## Ta2O5 (Pmmn): choice of biaxial strain in the (100) plane for a target effective hole mass

PW91 calculations in SIESTA 5.4.2 are used to find the biaxial strain in the (100) plane that gives Ta2O5 (Pmmn) an effective hole mass of 2.217 mₑ. A result within 0.050 mₑ counts as a match. PBEsol was used for the preceding structure relaxation. Runs are available only at -1.5, 0, +1.5 and +3 %.

At -1.5 %, the first result is 1.971 mₑ. An extreme setting was tried first. The value it gave was too low. Only one direction is left open. With +1.5 %, the value is 2.370 mₑ. The last two points, joined by a straight line, meet the target at about +0.3 %. The closest setting on offer is 0 %. There the value is 2.113 mₑ. 0 % and +1.5 % are neighbouring settings. The target of 2.217 mₑ lies between their results. Neither result is within the tolerance. The closer one is 0 %, with 2.113 mₑ. A straight line between the two results reaches 2.217 mₑ at about +0.6 %.